### Finding the pressure that gives K2LaCuCl6 (Fm-3m) a chosen volume per atom

For K2LaCuCl6 (Fm-3m), we search for the pressure that gives a volume per atom of 23.547 Å³, within 0.200 Å³, using PET-OMAD-S as implemented in UPET. We compute this quantity only at 0, 2, 4, 6 and 8 GPa.

Starting at 0 GPa, we obtain a value of 27.754 Å³.

Because pressure lowers the volume per atom and the present value is too high, we choose 4 GPa as the next setting. It gives 25.201 Å³.

From a linear estimate, the target lies at about 6.6 GPa. The nearest setting we can use is 6 GPa, and it yields 24.360 Å³.

Drawing a straight line through the two latest results places the target at about 7.9 GPa. At the nearest setting, 8 GPa, we find 23.585 Å³.

This run satisfies the tolerance and completes the search.

The runs appear below in the sequence in which we performed them.

```
pressure (GPa),volume per atom (Å³)
0,27.754
4,25.201
6,24.360
8,23.585
```